**Searching among crystals that contain selenium for a crystal with a given effective hole mass**

Problem: which of 8 crystals that contain selenium has an effective hole mass of 1.2 mₑ, within 0.1 mₑ? I calculate the effective hole mass with PBE in GPAW, one candidate at a time. Here is the band gap of each candidate as known from earlier calculations.

| candidate | band gap (eV) |
|---|---|
| MgPbSe2 (P3m1) | 1.052 |
| Mg3SnPb2Se3S3 (Cm) | 0.668 |
| MgPbTeSe (R3m) | 0.519 |
| Mg3SnPb2Se6 (C2/m) | 0.702 |
| HfTiSe4 (Pc) | 0.304 |
| HfSiGeSe6 (P2) | 0.691 |
| Zn6SeS5 (P3m1) | 1.482 |
| Na3SrYSe4 (P-43m) | 2.400 |

Among crystals that contain selenium, a larger band gap has mostly gone with a larger effective hole mass in earlier results, and this guides my choice.

I begin with Mg3SnPb2Se3S3 and get an effective hole mass of 0.3 mₑ. To bring the value up I need a larger band gap, so I calculate Na3SrYSe4 (2.400 eV) and find 1.2 mₑ. That matches the target of 1.2 mₑ within the tolerance, so I stop here.